Among 11 crystals with the zinc-blende structure, one with a band gap of 1.563 eV (within 0.080 eV) is sought. Candidates are calculated one after the other with AM05 in Elk. Structural relaxation was done separately with PBEsol, and the relaxed structures were used as input. Already known for each candidate is the mean atomic mass, as listed here:

```
candidate	mean atomic mass (u)
HgSe	139.8
CdTe	120.0
BeTe	68.3
ZnSe	72.2
SnC	65.4
LiCl	21.2
ZnO	40.7
AlP	29.0
InAs	94.9
CuCl	49.5
BAs	42.9
```

The choice was guided by a trend seen in earlier results for crystals with the zinc-blende structure: a higher mean atomic mass mostly comes with a smaller band gap.

For ZnO, taken as the first candidate, 0.730 eV is obtained. This is too low, so a crystal with a lower mean atomic mass is taken next: LiCl, with a mean atomic mass of 21.2 u. It gives 6.125 eV. To bring the result down, AlP was tried, having a higher mean atomic mass of 29.0 u. It gives 1.519 eV. The search therefore stops here, since this is the crystal that was sought.